Here, 14 films that contain titanium are candidates. One of them should have an electron affinity of 4.07 eV, within 0.10 eV. The candidates are calculated one by one with PBE, using GPAW.

For each candidate, band gap has already been calculated. The results are given in the table.

```
candidate             crystal structure                    film  band gap (eV)
ZrTiO4(100)                       I-4m2                   3.9 Å           3.57
K2TiF6(10-10)                     P-3m1                  20.2 Å           4.77
ZrTiPb2O6(010)                     Amm2                   8.0 Å           2.54
TiBrCl(100)                      P4/nmm                   6.9 Å           0.60
TiSnPb2O6(010)                     Amm2                  16.0 Å           2.05
Ti3Se2O4(001)                         –  7 Å, Se at the surface           0.65
NaLaTi2O6(100)                    I-42m                   8.2 Å           2.31
MgTiO3(001)                        C2/m                   5.9 Å           3.46
TiS2(001)                         Fd-3m                   4.8 Å           0.75
TiSnAs2Te2(100)                    Imm2                   3.6 Å           0.63
Sr3Ca3Ti6Se4O14(100)                  –  8 Å, Se at the surface           0.94
HfTiO4(100)                       I-4m2                   5.9 Å           2.56
TiSiO4(100)                        Cmmm                   9.5 Å           0.69
Ti2N2O(010)                          Cc                   5.2 Å           1.61
```

Earlier results are available for films that contain titanium. They show that those with a larger band gap mostly have a smaller electron affinity, and the candidates are chosen accordingly.

The first candidate is Sr3Ca3Ti6Se4O14(100). Its electron affinity comes out as 5.76 eV. This is too high. So a crystal with a larger band gap is taken next: HfTiO4(100), with 2.56 eV. It gives 4.06 eV. The target of 4.07 eV is met by this crystal. The search stops here.